Which of 13 crystals that contain silicon has a band gap of 4.87 eV, within 0.20 eV? You calculate the band gap for one candidate at a time with LDA in GPAW 26.7.0. The structures come from an earlier relaxation with PBEsol, not with the method used here.

For each candidate you already know the mean atomic mass, as listed here.

| candidate | structure | mean atomic mass (u) |
|---|---|---|
| SiGe2SnO8 | Pm | 35 |
| SiPbP2 | P3m1 | 74 |
| SiO2 | P1 | 20 |
| Pd2Pt6Si7Ge | Pm | 103 |
| GaAu2Si2B | P-6m2 | 88 |
| ZrSi2O6 | C222 | 27 |
| ZrSi3O8 | Cmmm | 25 |
| Si3Sn3N8 | P-6 | 39 |
| Hf2SiGeO8 | I-4m2 | 49 |
| SiGeSn2 | Fmm2 | 85 |
| Ni2PtIrSi2Ge2 | Pm | 88 |
| Co3NiSi4 | R3 | 43 |
| SnGeSiC | P3m1 | 58 |

Past results for crystals that contain silicon guide the search. In these crystals a higher mean atomic mass mostly means a smaller band gap.

1. You start with SiPbP2, which gives 0.20 eV.
2. To raise the value, you take SiO2, with a lower mean atomic mass (20 u), and obtain 5.64 eV.
3. A linear estimate from the last two results points to a mean atomic mass near 28 u. The closest remaining candidate is ZrSi2O6 (27 u), which yields 4.82 eV.

That matches the target of 4.87 eV, and the search ends after three runs.